**Target minimum direct gap: a search through crystals of space group Imm2**

Which of 12 crystals of space group Imm2 reaches a minimum direct gap of 5.6 eV? A deviation of up to 0.1 eV is accepted. The candidates are calculated one after the other, using r2SCAN in the unnamed plane-wave code. Earlier calculations give the mean nearest-neighbour distance for every candidate. The table lists them.

| candidate | mean nearest-neighbour distance (Å) |
|---|---|
| Sr2Ca2Sb2O | 2.78 |
| Cd4HgS5 | 2.55 |
| MgZn2Te3 | 2.67 |
| MgSiO3 | 1.81 |
| Sr2Ca2As2O | 2.65 |
| Mg2Zn2CdS5 | 2.41 |
| BaSrHf2O6 | 2.19 |
| Al5As2P3 | 2.39 |
| Ga2InAsP2 | 2.41 |
| Mg2CdWSe6 | 2.47 |
| Sr2Ca2Bi2O | 2.80 |
| ScGa2N3 | 1.97 |

The choice of candidates relies on earlier results for crystals of space group Imm2. There, the minimum direct gap mostly falls as the mean nearest-neighbour distance rises. Those with a larger mean nearest-neighbour distance mostly have a smaller minimum direct gap.

Run 1: Cd4HgS5. Result: 1.1 eV.

Since the value is too low, MgSiO3 follows. Its mean nearest-neighbour distance of 1.81 Å is smaller. The calculation gives 5.6 eV.

The condition is fulfilled by this crystal. No further candidates are examined.